At what share of Ba replaced by Sr does the density of BaS (rock salt) reach 3.82 g/cm³, within 0.04 g/cm³? We answer this with calculations using PBEsol in VASP 6.6.1. Only the following settings are available for runs: 0, 25, 75 and 100 %.

A first calculation at 0 % yields 4.43 g/cm³. The result at the extreme setting exceeds the target, which leaves settings on a single side. Of these, 75 % is the next to run, and it returns 3.90 g/cm³. Not far enough yet. The next setting along the same direction is 100 %, and it gives 3.72 g/cm³. Between 75 % and 100 %, which are adjacent settings, the result crosses the target of 3.82 g/cm³. Neither of them is within the tolerance, however. Of the two, 75 % comes closest with 3.90 g/cm³. Drawing a straight line between the two results, we would expect the target at about 86 %.